Which of 13 crystals of space group P4/mmm has a formation energy of -2.401 eV/atom, within 0.100 eV/atom? To find out, we calculate the formation energy for one candidate after another with PBEsol in Quantum ESPRESSO. From previous calculations we already know the mean nearest-neighbour distance of each candidate. These values are listed here.

<table>
<tr><th>candidate</th><th>mean nearest-neighbour distance (Å)</th></tr>
<tr><td>Al3PtRu2</td><td>2.56</td></tr>
<tr><td>ZnSnS2</td><td>2.69</td></tr>
<tr><td>La2ZnPd</td><td>3.15</td></tr>
<tr><td>La2TiGaO6</td><td>2.10</td></tr>
<tr><td>Mg2SO</td><td>2.38</td></tr>
<tr><td>Ti2NiMo</td><td>2.64</td></tr>
<tr><td>Mn3NiAs</td><td>2.36</td></tr>
<tr><td>La2ScGaO6</td><td>2.11</td></tr>
<tr><td>AlNi6Pd</td><td>2.49</td></tr>
<tr><td>La2TiNiO6</td><td>2.06</td></tr>
<tr><td>KZr2AlO6</td><td>2.16</td></tr>
<tr><td>NbCo2Cu</td><td>2.51</td></tr>
<tr><td>NbGaCo2</td><td>2.50</td></tr>
</table>

To pick candidates, we rely on what earlier results for crystals of space group P4/mmm show: those with a larger mean nearest-neighbour distance mostly also have a higher formation energy. A first calculation for NbGaCo2 gives a formation energy of -0.237 eV/atom. The target lies below this value. The next crystal should have a smaller mean nearest-neighbour distance, and La2TiNiO6, at 2.06 Å, is chosen. Its result is -2.871 eV/atom. A linear estimate based on the last two results points to a mean nearest-neighbour distance of about 2.14 Å. Among the candidates still open, KZr2AlO6 (2.16 Å) is nearest, giving -2.402 eV/atom. With this result the search is complete, as this crystal is the one we set out to find.